Problem: find the strain along [0001] under uniaxial stress at which the volume per atom of MgCN2 (R-3m) reaches 10.691 Å³ within 0.005 Å³. The volume per atom is calculated with TM in VASP. Runs can be performed at -3, -2, -1 and 0 %, and at no other setting.

The first run, at 0 %, gives 10.733 Å³.
The setting -2 % is chosen next, since the value so far is too high and stretching a crystal usually gives it more volume. The calculation at -2 % gives 10.661 Å³.
The linear estimate based on the last two runs is -1.2 %. At -1 %, the nearest setting available, the result is 10.694 Å³.
The deviation from 10.691 Å³ is within the tolerance. The search is complete after three runs.